Which of 10 crystals that contain sulfur has a density of 7.248 g/cm³, within 0.200 g/cm³? To answer this, the density is calculated for one candidate at a time with MACE-MPA-0 in MACE 0.3.16.

Each candidate is listed below together with its mean atomic mass, which is already known.

```
candidate,structure,mean atomic mass (u)
Hg7Se5S2,R3m,133.1
Ba2MnSiS6,P-3m1,55.0
Zn8TeS7,P3m1,54.7
HfSiGeS6,P2,52.4
Cs2Y2Hg2Se3S3,Cm,98.2
ZnCd3Se2S2,P3m1,78.1
Na4SeSO8,F222,23.6
Hg2SeS,P3m1,128.1
CaSO4,P6_222,22.7
Sn5Se3S2,C2/m,89.5
```

The choice is guided by earlier results for crystals that contain sulfur: within that group, those with a higher mean atomic mass mostly show a higher density.

1. First, CaSO4 is calculated, giving a density of 2.459 g/cm³.
2. That falls short, so the next candidate is Hg2SeS, with a higher mean atomic mass of 128.1 u. The calculation gives 7.316 g/cm³.

This is the crystal sought, as its value is close enough to 7.248 g/cm³.